**Strain along [001] under uniaxial stress as a handle on the maximum zone-centre phonon frequency without LO shift of SrTiO3 (cubic perovskite)**

At which strain along [001] under uniaxial stress does the maximum zone-centre phonon frequency without LO shift of SrTiO3 (cubic perovskite) reach 638 cm⁻¹, to within 4 cm⁻¹? We answer this with LDA calculations in Quantum ESPRESSO. Only the settings -3, -2, -1 and 0 % are available for runs.

Starting at 0 %, we get 559 cm⁻¹. An extreme setting was used first, and the result was too low. The remaining candidates all lie on one side of it. Next is -2 %, with a result of 607 cm⁻¹. A linear estimate from the last two runs puts the target near -3.3 %. We run at -3 %, the closest setting available, and get 635 cm⁻¹. That is within the tolerance, which ends the search after three runs.